**Locating the target heat capacity at 300 K in a screen of crystals that contain germanium**

This report tracks a search among 14 crystals that contain germanium for a heat capacity at 300 K of 23.9 J/(K·mol of atoms) within 0.3 J/(K·mol of atoms), using PET-OMAD-S in UPET 0.3.1, one candidate per run.

Earlier calculations have already provided the mean nearest-neighbour distance of every candidate:

```
candidate,mean nearest-neighbour distance (Å)
GeO2 (P4_12_12),1.7532
GeC7 (P-43m),1.6434
Ge5C3 (P-43m),2.0804
Si3Ge (P-3m1),2.3659
GeO2 (I-42d),1.7544
SiGe (P-3m1),2.3932
CaGe2 (R-3m),2.7094
ZnGeAs2 (I-42d),2.4413
Mg4SiGe (P4/mmm),2.7423
Ni4Si3Ge (R3),2.3609
SiGeO4 (I4_1md),1.7888
Hf3Ge (Pm-3n),2.7680
MoGe2 (I4/mmm),2.6657
ZnCu2GeS4 (I-42m),2.2660
```

The choice is guided by earlier results for crystals that contain germanium: there, a larger mean nearest-neighbour distance mostly means a higher heat capacity at 300 K.

1. SiGe comes first and gives 21.7 J/(K·mol of atoms).
2. Too low. We move to a larger mean nearest-neighbour distance and take CaGe2 (2.7094 Å), which gives 24.0 J/(K·mol of atoms).

This crystal is therefore the one looked for. Search complete after two runs.